**Screening crystals of three elements for a target minimum direct gap**

Which of 13 crystals of three elements has a minimum direct gap of 2.523 eV within 0.200 eV? The minimum direct gap is calculated with r2SCAN in VASP, one candidate at a time. The structures had been relaxed with PBEsol before these calculations.

For all candidates, the mean atomic mass is known beforehand and listed below.

| candidate | mean atomic mass (u) |
|---|---|
| ReTeS (F-43m) | 115 |
| Y3ScO6 (P3m1) | 41 |
| ZnCdO2 (R3m) | 52 |
| Ti2SiO6 (C2) | 24 |
| BaSnS2 (P2_1/c) | 80 |
| GaIn2N3 (Pm) | 57 |
| Si3GeSn2 (Imm2) | 66 |
| LuAlO3 (I4/mcm) | 50 |
| ZnSiO3 (R32) | 28 |
| GaAlP2 (R3m) | 40 |
| NbInO4 (Cmmm) | 45 |
| MnAl2O4 (spinel) | 25 |
| NaInSe2 (R-3m) | 74 |

Previous results for crystals of three elements link a higher mean atomic mass mostly to a smaller minimum direct gap, and the choice is based on this.

For the first candidate, Si3GeSn2, the minimum direct gap is 0.359 eV. This is too low, so a crystal with a lower mean atomic mass follows: ZnSiO3 (28 u), which gives 4.339 eV. A linear estimate from the last two results places the target at a mean atomic mass of about 45 u. The closest remaining candidate is NbInO4, at 45 u, which gives 2.524 eV. This crystal matches the target of 2.523 eV within tolerance and is the one sought, found after three runs.